Which biaxial strain in the (0001) plane gives Ga3PN2 (P3m1) the density I want

Goal: a density of 5.147 g/cm³ for Ga3PN2 (P3m1), within 0.010 g/cm³, by adjusting the biaxial strain in the (0001) plane. Calculations: PET-OMAD-S, UPET 0.3.1. Runs are possible at -1.2, 0, +1.2 and +2.4 % and at no other settings.

I started at 0 %, which gives 5.333 g/cm³. The result so far is too high. Since stretching a crystal usually lowers its density, I moved to +2.4 %, which gives 5.149 g/cm³. That is close enough to 5.147 g/cm³, so I ended the search here.